### Searching crystals that contain gallium for a wanted mean nearest-neighbour distance

Using MACE-MPA-0 in MACE, we calculate the mean nearest-neighbour distance of 13 crystals that contain gallium one at a time until one comes to 2.6176 Å, within 0.0300 Å.

The mean atomic mass of each candidate is already known and is listed below.

```
candidate     structure  mean atomic mass (u)
LuGa5Co          P4/mmm                  83.2
GaAl3N4          P6_3mc                  25.8
GaAuGeTe2Se2         C2                 107.5
GaNi4CuSe8        F-43m                  71.4
Ga2CuAuO4         P-6m2                  58.0
Ga2SbP             P3m1                  73.0
LuGaO3              R3c                  58.5
Al2Ga3InP3N3       P31m                  42.7
Al2GaSb3           Imm2                  81.5
GaAlN2             Pmm2                  31.2
GaCuS2         P6_3/mmc                  49.3
Sr2GaOsO6         Fm-3m                  53.1
GaAl3As4             Cm                  56.3
```

For crystals that contain gallium, earlier results suggest that the mean nearest-neighbour distance is mostly larger where the mean atomic mass is higher. We let this guide the search.

1. Our first choice is Sr2GaOsO6. Its mean nearest-neighbour distance is 2.1456 Å.
2. That is too low, so next comes a crystal with a higher mean atomic mass: LuGa5Co, whose mean atomic mass is 83.2 u. It gives 2.6029 Å.

This crystal meets the target of 2.6176 Å within the tolerance, which ends the search after two runs.